Which of 10 crystals that contain aluminium has a formation energy of -0.29 eV/atom, within 0.05 eV/atom? The formation energy is calculated for one candidate at a time with PBEsol in VASP.

The mean nearest-neighbour distances of the candidates come from earlier calculations. They are as follows.

```
candidate	structure	mean nearest-neighbour distance (Å)
AlWN2	R-3m	2.045
AlCuPt	half-Heusler	2.464
AlInCu3O6	R3m	1.936
Al2CdS4	I-4	2.299
AlIn2Sb2As	Imm2	2.665
Al3GaO6	R32	1.870
AlGaInAs3	Pc	2.477
Al3Ga2As5	Imm2	2.455
Al5In	C2/m	2.834
TiAlAg6	Pmm2	2.788
```

Earlier data on crystals that contain aluminium link the mean nearest-neighbour distance to the formation energy. A larger mean nearest-neighbour distance there mostly means a higher formation energy. This directs the search.

The search starts with Al5In. The result is 0.08 eV/atom.

The result is above the target. The next candidate should have a smaller mean nearest-neighbour distance. AlIn2Sb2As, at 2.665 Å, gives -0.13 eV/atom.

The last two points, joined by a straight line, reach the target near a mean nearest-neighbour distance of 2.536 Å. AlGaInAs3 is the nearest candidate left (2.477 Å). It gives -0.30 eV/atom.

The search ends with this crystal, after three runs. Its result is within the tolerance.